Which of the crystals that contain gallium has the formation energy we are after?

The search is for one of 10 crystals that contain gallium with a formation energy of -2.71 eV/atom, give or take 0.10 eV/atom. Each candidate is calculated in turn with MACE-MPA-0 in MACE 0.3.16. We can start from earlier results, which give the following values of mean nearest-neighbour distance for the candidates.

| candidate | structure | mean nearest-neighbour distance (Å) |
|---|---|---|
| Na2Ga2Si3GeO12 | P1 | 1.7579 |
| Mg6ScAl2GaO12 | Pm | 1.9648 |
| La2AlGaS6 | C2/m | 2.5056 |
| GaIn2As2P | P3m1 | 2.5476 |
| NaSrGa6 | P4/mmm | 3.0246 |
| Ga4SbAs2P | Pmm2 | 2.4560 |
| ScGaP2O8 | P-4 | 1.6053 |
| Ga2In6Te7S | Amm2 | 2.8794 |
| Ga3Ir | P4_2/mnm | 2.4586 |
| YSc2Ga3N6 | Cm | 2.0457 |

Among crystals that contain gallium, a larger mean nearest-neighbour distance has mostly gone together with a higher formation energy in earlier results. That helps decide which candidate to try. The first candidate is La2AlGaS6, with a formation energy of -1.41 eV/atom. That is too high, so the next pick has a smaller mean nearest-neighbour distance: Mg6ScAl2GaO12, at 1.9648 Å. It gives -2.73 eV/atom. This crystal fits the target of -2.71 eV/atom, and the search ends here.